ZnSnS2 (P-6m2): adjusting pressure to reach a set minimum direct gap

This search aimed to find the pressure that brings the minimum direct gap of ZnSnS2 (P-6m2) to 0.364 eV, within 0.020 eV. All runs used rev-vdW-DF2 in VASP 6.6.1. Calculations could be set up at 0, 0.5, 1 and 1.5 GPa and at no other settings.

The first run, at 0 GPa, gave 0.570 eV.

After the first run at the end of the range gave too high a value, the only settings left were on one side of it. We ran 0.5 GPa next. The result was 0.428 eV.

The direction was right, but the step fell short. We went further, to 1.5 GPa, and got 0.216 eV.

From a linear estimate through the last two runs, the target lay at about 0.80 GPa. We ran the nearest available setting, 1 GPa, and got 0.314 eV.

The search ended without a match. The target of 0.364 eV lay between the results for 0.5 GPa and 1 GPa, which are adjacent settings, yet both missed the tolerance. 1 GPa came closest at 0.314 eV. Linear interpolation put the target at about 0.78 GPa.